Calculations with LDA, run in SIESTA 5.4.2, are used here to find which of 12 crystals that contain zirconium has a formation energy of -0.69 eV/atom, within a tolerance of 0.10 eV/atom, testing one candidate at a time. Previous calculations have established the mean nearest-neighbour distance of every candidate. These values are collected in the following table.

| candidate | structure | mean nearest-neighbour distance (Å) |
|---|---|---|
| ZrZn2 | cubic Laves | 2.68 |
| ZrSnTe4 | P2/m | 2.88 |
| MgZrNi2Sb2 | R3m | 2.56 |
| ZrVC2 | P4/mmm | 2.18 |
| ZrTi3V2N6 | Pmm2 | 2.07 |
| ZrHfSO | P3m1 | 2.39 |
| ZrHf2Ti3Al2Ni | Pm | 2.63 |
| ZrVW | Imma | 2.75 |
| ZrHfO4 | I4_1/a | 2.05 |
| ZrIrSi2 | Pmc2_1 | 2.51 |
| ZrHfNb2O8 | I-4 | 2.05 |
| ZrHf2Ti2N5 | Imm2 | 2.17 |

Previous results for crystals that contain zirconium point to a pattern. Those with a larger mean nearest-neighbour distance tend to have a higher formation energy, and this pattern steers the search. First in line is ZrHfNb2O8, with a result of -3.39 eV/atom. This is too low, so the next candidate should have a larger mean nearest-neighbour distance: ZrHf2Ti3Al2Ni, with 2.63 Å. It gives -0.29 eV/atom. A linear estimate from the two latest results suggests a mean nearest-neighbour distance of roughly 2.56 Å. Among those not yet tried, MgZrNi2Sb2 is nearest, with 2.56 Å. Its result is -0.57 eV/atom. A straight line through the last two results puts the target at a mean nearest-neighbour distance of about 2.53 Å. Of the candidates left, ZrIrSi2 comes nearest (2.51 Å), and it gives -0.63 eV/atom. With this, the target of -0.69 eV/atom is met within the tolerance, and the search among the crystals is over.